I search 8 crystals of space group P-4m2 for a minimum direct gap of 2.961 eV ± 0.080 eV, calculating one candidate after another with LDA in CP2K. I used structures that had already been relaxed with PBEsol.

Each candidate's mean atomic mass is known in advance. The table gives it.

```
candidate  mean atomic mass (u)
ScGaN2                     35.7
AlB3N4                     14.4
GaInN2                     53.1
AlBN2                      16.5
TiSi3C4                    22.5
ZrTiO4                     33.8
Ga3InN4                    47.5
ScAlN2                     25.0
```

Among crystals of space group P-4m2, a higher mean atomic mass has mostly gone with a smaller minimum direct gap in earlier results. This guides which candidate I try next.

1. The first candidate is TiSi3C4, and its minimum direct gap comes out as 1.351 eV.
2. Too low. I pick AlB3N4, with a lower mean atomic mass of 14.4 u, and get 3.416 eV.
3. Drawing a straight line through the last two points, I expect the target at a mean atomic mass of roughly 16.2 u. I pick AlBN2 (16.5 u) and get 2.991 eV.

It matches the target of 2.961 eV, and I stop after three runs.